At which pressure would the Drude plasma energy of Ti (P6/mmm) come to 3.845 eV, within 0.030 eV? This was determined by PBEsol calculations in the unnamed code. Only the settings 0, 4, 8 and 12 GPa were available for the runs.

Starting at 0 GPa, the calculated value was 3.271 eV. The first run sat at one end of the range of settings and fell short of the target. With settings left on one side only, 8 GPa was chosen next. It gave 3.682 eV. A linear estimate from the last two runs put the target at about 11.2 GPa, so the next run was made at the nearest available setting, 12 GPa. It gave 3.845 eV. The result lay close enough to the target of 3.845 eV, so the search stopped here.